# Strain along [001] under uniaxial stress required for a target volume per atom in Zr2TiNbSi4 (Pmmm)

The aim is to find the strain along [001] under uniaxial stress at which Zr2TiNbSi4 (Pmmm) has a volume per atom of 16.758 Å³, to within 0.010 Å³. Calculations were performed with PBE using GPAW. Results exist for the settings -1, -0.5, 0, +0.5 and +1 % only. Intermediate settings were not computed.

The first run, at 0 %, gives 16.659 Å³. As stretching a crystal usually gives it more volume, and the value obtained so far was too low, the search continued with +0.5 %. The result was 16.712 Å³. On a straight line through the last two results, the target lies at approximately +0.93 %. At +1 %, the closest available setting, the value is 16.764 Å³. This meets the target: at +1 %, the value is 16.764 Å³.